To determine the thickness of a film with (11-20) faces at which LiScS2 (P-6m2) attains an electron affinity of 3.62 eV, within 0.01 eV, a series of PBEsol calculations was carried out in GPAW 26.7.0. Calculations are available only at 4.3, 8.7, 13 and 17.4 Å, so the search is confined to these settings.

At 13 Å, the initial run yields 3.78 eV. The result lies above the target. To find out which way to go, a further run at 4.3 Å was performed, which gives 3.59 eV. Between 4.3 Å and 13 Å the value passes through the target, so 8.7 Å is chosen next. It gives 3.62 eV. That result falls within the tolerance, which brought the search to an end.

The following table gathers all of the runs described above, arranged in the order in which they were made.

```
thickness (Å)  electron affinity (eV)
13                               3.78
4.3                              3.59
8.7                              3.62
```